Among 9 crystals that contain rubidium, one with a band gap of 3.077 eV (tolerance 0.100 eV) is wanted. Candidates are calculated singly with revTPSS in VASP 6.6.1. Before these calculations, all structures had been relaxed with PBEsol.

The mean atomic mass of each candidate is already known:

| candidate | structure | mean atomic mass (u) |
|---|---|---|
| RbLiTaNbO6 | R3m | 46.23 |
| Rb4PdPtCl8 | I4/mmm | 66.21 |
| RbY2AgF8 | P2/m | 43.59 |
| Rb2AgPO4 | P2_1/m | 46.72 |
| RbInCu2O4 | Amm2 | 48.92 |
| Rb2HgBiF6 | Fm-3m | 69.45 |
| RbYF4 | R-3m | 41.73 |
| RbReN2F2 | C2/c | 56.28 |
| Rb2PtCl4 | P4/mmm | 72.55 |

Among crystals that contain rubidium, a higher mean atomic mass has mostly gone with a smaller band gap in earlier results. The search uses this to pick candidates.

1. The search begins with RbReN2F2, whose band gap is 1.216 eV.
2. Since the value is too low, we choose RbLiTaNbO6, whose mean atomic mass is lower at 46.23 u. The result is 2.694 eV.
3. The last two results, on a straight line, reach the target at a mean atomic mass of about 43.63 u. We take RbY2AgF8 (43.59 u), the nearest remaining, and get 3.127 eV.

This crystal meets the target of 3.077 eV within tolerance, so the search stops.